At which share of N replaced by As does the density of GaInN2 (Pmc2_1) come to 5.721 g/cm³ within 0.060 g/cm³? This was determined from a series of PET-MAD-S 1.6 calculations performed with UPET. Runs are available at 0, 25, 50, 75 and 100 % and at no other settings.

The first run, at 25 %, gives 6.379 g/cm³.
Since the first value is above the target and its dependence on the setting is not yet known, a second run at 50 % was made. The result is 6.066 g/cm³.
A straight line through the last two runs reaches the target at about 78 %. The nearest available setting is 75 %, which gives 5.729 g/cm³.
With the target of 5.721 g/cm³ now matched within the tolerance, the search ends after three runs.

The runs discussed in this section are tabulated below in order of execution.

```
share replaced (%)  density (g/cm³)
25                            6.379
50                            6.066
75                            5.729
```